This page records a search for the pressure that brings the minimum direct gap of NaLi2F3 (Immm) to 8.56 eV (tolerance 0.03 eV), using r2SCAN as implemented in GPAW. All calculations start from structures relaxed with PBEsol. Calculations are available only at 0, 1.5, 3, 4.5 and 6 GPa.

The search begins at 3 GPa, where the result is 8.83 eV. Being above the target, the first value does not by itself indicate how to proceed, so 0 GPa is tried next and gives 8.50 eV. With the target bracketed by 0 GPa and 3 GPa, a run at 1.5 GPa, between the two, gives 8.67 eV. The results for 0 GPa and 1.5 GPa, which are neighbours among the available settings, lie on opposite sides of 8.56 eV, and neither is within the tolerance. The closest result is that of 0 GPa, namely 8.50 eV. Drawing a straight line between the two results, the target is met at about 0.5 GPa.